Determination of the share of Ba replaced by Ca that gives Ba6NaLiN2 (P-6m2) a specified density of states near the Fermi level

Calculations with r2SCAN in VASP are used to find the share of Ba replaced by Ca at which the density of states near the Fermi level of Ba6NaLiN2 (P-6m2) comes to 0.582 states/eV per atom, to within 0.010 states/eV per atom. The underlying structures are those obtained from an earlier relaxation with PBEsol. Calculations are available only at 0, 16.7, 66.7, 83.3 and 100 %.

The first run, at 100 %, gives 0.495 states/eV per atom. A value that is too low at the very edge of the range leaves only one direction open. Accordingly, 83.3 % is tried next, with a result of 0.550 states/eV per atom. The last two results, joined by a straight line, point to about 74 %. The nearest available setting is used, at 66.7 %, and gives 0.618 states/eV per atom. The results for 66.7 % and 83.3 %, two neighbouring settings, enclose the target of 0.582 states/eV per atom, and no setting between them is available. Neither result is within the tolerance. The closer one is 83.3 %, with 0.550 states/eV per atom, and a straight-line estimate reaches the target at about 75 %.

The runs described above are listed below in the order in which they were carried out.

\begin{tabular}{lr}
\hline
share replaced (\%) & DOS within 0.4 eV of the Fermi level (states/eV per atom) \\
\hline
100 & 0.495 \\
83.3 & 0.550 \\
66.7 & 0.618 \\
\hline
\end{tabular}